The task is to find which of 13 crystals that contain oxygen has a density of 3.740 g/cm³, within 0.100 g/cm³. The density is calculated for one candidate at a time, with MACE-MPA-0 in MACE 0.3.16.

For all candidates, the mean atomic mass is known in advance. The values follow.

| candidate | structure | mean atomic mass (u) |
|---|---|---|
| CaPbO2 | Pmma | 69.8 |
| Al2O3 | R-3 | 20.4 |
| CaZnCd2O4 | Cm | 49.3 |
| ZnAg2O4 | I4_1/a | 49.3 |
| GeSnO3 | C2/c | 47.9 |
| LiAgBi2O6 | R32 | 62.9 |
| Zr4O | Pm-3m | 76.2 |
| TiAg2PbO4 | I-4m2 | 66.9 |
| BaHfAl2O6 | P2_1/m | 46.6 |
| BaBe3O4 | P-62c | 28.5 |
| MgCd3O4 | P3m1 | 53.2 |
| AlRuBi2O6 | R-3m | 64.2 |
| RbTlBi2O4 | C2 | 96.5 |

Earlier results for crystals that contain oxygen show a trend. Those with a higher mean atomic mass mostly have a higher density. This guides the choice. The rule applies only to crystals that contain oxygen.

1. The opening candidate is CaPbO2, with a result of 6.769 g/cm³.
2. Too high. The next pick is BaBe3O4, whose mean atomic mass is lower, at 28.5 u. The result is 4.269 g/cm³.
3. The result is above the target. So a crystal with a lower mean atomic mass comes next: Al2O3, at 20.4 u. It yields 3.684 g/cm³.

That is the crystal looked for. No further candidates are needed.